# How the volume per atom of Ru (hcp) responds to biaxial strain in the (10-10) plane

The aim is to find the biaxial strain in the (10-10) plane at which the volume per atom of Ru (hcp) reaches 13.69 Å³, within 0.02 Å³. Calculations with PW91 in SIESTA answer this. The set of possible settings was limited to -2.4, -1.6, -0.8 and 0 %.

The first run, at 0 %, gives 13.85 Å³. The value obtained so far is too high. Since stretching a crystal usually gives it more volume, the search moves to -0.8 %. This run gives 13.70 Å³. The result is within the tolerance. No further runs are needed.